This search determined the biaxial strain in the (001) plane at which the in-plane stress of ZrHfO4 (Pc) equalled 4.4 GPa within 0.4 GPa, using PET-OMat-S+D3(BJ) in UPET. The runs were restricted to the following settings: -1, -0.5, +0.5 and +1 %.

The first run, at −1 %, gave −4.1 GPa. The value so far was too low. Since more stretching needs more tensile stress, the next run used −0.5 %, which gave −2.0 GPa.

A straight line through the last two runs reached the target at about +1.02 %. The nearest available setting, +1 %, gave 4.3 GPa. This lay within the tolerance, and no further settings were tried.